This brief searches 8 crystals that contain boron for a Debye temperature of 385.5 K within 10.0 K. Candidates are calculated one by one with SevenNet-0 in SevenNet 0.13.0. Earlier calculations give the following mean nearest-neighbour distance for each candidate.

| candidate | mean nearest-neighbour distance (Å) |
|---|---|
| Al4GaB3Sb8 (Cm) | 2.433 |
| LaCeB4C4 (P4/m) | 1.787 |
| Pd4B3 (C2/c) | 2.088 |
| TaB2 (P6/mmm) | 2.011 |
| Al4BSbAs4 (Imm2) | 2.337 |
| B6Sb5As (P3m1) | 2.227 |
| B2AsP (P-4m2) | 2.009 |
| Al2In2BP5 (Cm) | 2.268 |

Earlier results for crystals that contain boron show that those with a larger mean nearest-neighbour distance mostly have a lower Debye temperature, which guides the choice.

First comes Al4GaB3Sb8. Its Debye temperature is 215.2 K. The last result is too low, so a crystal with a smaller mean nearest-neighbour distance comes next: Pd4B3, at 2.088 Å. It gives 289.0 K. Below target. Next is B2AsP, whose mean nearest-neighbour distance is smaller, at 2.009 Å. It returns 541.0 K. Drawing a straight line through the last two points gives a mean nearest-neighbour distance of roughly 2.058 Å. Nearest among the rest is TaB2 (2.011 Å), yielding 450.6 K. Search closed without a match. On the results so far and the rule guiding the search, the wanted crystal should have a mean nearest-neighbour distance between 2.011 Å and 2.088 Å, but none of the untried candidates falls within that range. The nearest result was that of TaB2, at 450.6 K.